The biaxial strain in the (010) plane is sought at which HfGeO4 (Cmmm) has a density of 7.994 g/cm³, within 0.020 g/cm³, using calculations with PBEsol in VASP. No settings other than -2.4, -1.6, -0.8 and 0 % were accessible to the calculations.

At −0.8 %, the first run yields 8.100 g/cm³. Since stretching a crystal usually lowers its density and the present value is too high, 0 % is the natural next setting. It yields 7.984 g/cm³. With this value inside the tolerance, no further runs are needed. By interpolation between the runs, the setting for exactly 7.994 g/cm³ is about −0.069 %.